This search determines the biaxial strain in the (110) plane that brings the volume per atom of NbP (I4_1md) to 15.7 Å³, within 0.1 Å³. Calculations use SevenNet-0 and are performed in SevenNet 0.13.0. Runs are available only at the following settings: -3, -1.5, 0, +1.5 and +3 %.

The first run is made at +3 % and gives 16.8 Å³.

As stretching a crystal usually gives it more volume, a value that is too high indicates on which side to continue. The next run uses 0 % and yields 16.2 Å³.

From a linear estimate the target lies at about -2.5 %. At -3 %, the nearest available setting, the value is 15.7 Å³.

This is within the tolerance, and the search ends.

Summary of all runs, in the order carried out:

\begin{tabular}{lr}
\hline
strain (\%) & volume per atom (Å³) \\
\hline
3 & 16.8 \\
0 & 16.2 \\
-3 & 15.7 \\
\hline
\end{tabular}